### How I found the strain along [0001] under uniaxial stress for a chosen transverse strain in GaB12C2 (R-3m)

To find the strain along [0001] under uniaxial stress that brings the transverse strain of GaB12C2 (R-3m) to 0.207 % (within 0.020 %), I ran a series of PBEsol calculations in GPAW. I can only run the calculations at -2.4, -1.2, +1.2 and +2.4 %, so the answer has to come from one of those settings.

First I tried +1.2 %. That gives -0.102 %. The result so far is too low, and a crystal that is stretched in one direction usually shrinks across it. That points to -2.4 %, and the run there gave 0.217 %. That meets the target within the tolerance, after two runs. Between the runs, an interpolation puts exactly 0.207 % at about -2.29 %.